# Finding the biaxial strain in the (0001) plane at which ZnCO3 (R-3c) reaches a set volume per atom

Question: at which biaxial strain in the (0001) plane does the volume per atom of ZnCO3 (R-3c) reach 9.41 Å³, within 0.01 Å³? I answer it with WC calculations in SIESTA. My calculations are restricted to 0, +0.5, +1 and +1.5 %, so the answer has to come from those runs.

Run 1, at 0 %, gives 9.30 Å³. The value so far is too low. Since stretching a crystal usually gives it more volume, I moved to +0.5 %, which gives 9.34 Å³. From a straight line through the last two runs the target should lie at about +1.38 %. At +1.5 %, the closest I can use, I get 9.41 Å³. That is inside the tolerance, and I need no further runs.